**Finding a chosen density among crystals of space group R32 that contain oxygen**

Which of these 10 crystals of space group R32 that contain oxygen has a density of 6.8 g/cm³, within 0.1 g/cm³? The density is calculated with MACE-MPA-0 in MACE, one candidate at a time.

The mean atomic mass of each candidate is already known and listed below.

| candidate | mean atomic mass (u) |
|---|---|
| TiAl2PbO6 | 40.50 |
| TiFeO3 | 30.34 |
| SnSiO3 | 38.96 |
| ScInO3 | 41.55 |
| LiTaO3 | 47.18 |
| ZrAl2PbO6 | 44.84 |
| LaLuSc2O6 | 49.98 |
| HfAl2PbO6 | 53.56 |
| LaLu2YO6 | 67.38 |
| LiCuBi2O6 | 58.44 |

As a guide, earlier results show that crystals of space group R32 that contain oxygen with a higher mean atomic mass mostly have a higher density.

A first calculation for TiAl2PbO6 yields a density of 6.4 g/cm³. The value falls short, so the search turns to ZrAl2PbO6, whose mean atomic mass is higher at 44.84 u. Its result is 6.8 g/cm³. This is the crystal that was being looked for, so the search ends here.